# Worked problem: a target band gap among crystals of space group P-3m1

Using PBE in GPAW, candidates among 10 crystals of space group P-3m1 are calculated one by one until one has a band gap within 0.20 eV of 1.46 eV. All structures come from an earlier relaxation with PBEsol, a different method. For all candidates, the mean atomic mass is given below:

```
candidate,mean atomic mass (u)
Ni4Bi3Sb,123
Mn9Cu3CN2,48
HfTaN2,97
BaCd2P2,85
YIn2BiO6,62
SrMn2As2,69
BaZrP2O8,35
Ga2InBi3,147
LaYO3,55
ScInO3,42
```

Guide for the choice: in earlier results for crystals of space group P-3m1, the band gap is mostly smaller where the mean atomic mass is higher.

Starting with BaZrP2O8, the result is 4.02 eV.

That is too high, so a crystal with a higher mean atomic mass comes next: HfTaN2, with a mean atomic mass of 97 u. It gives 0.00 eV.

Drawing a straight line through the last two results gives a mean atomic mass of about 74 u for the target. Next, then, is SrMn2As2 (69 u), with 0.00 eV.

Below the target: a lower mean atomic mass is needed, and ScInO3, at 42 u, gives 1.60 eV.

Here the crystal meets the target of 1.46 eV, and no further candidates need checking.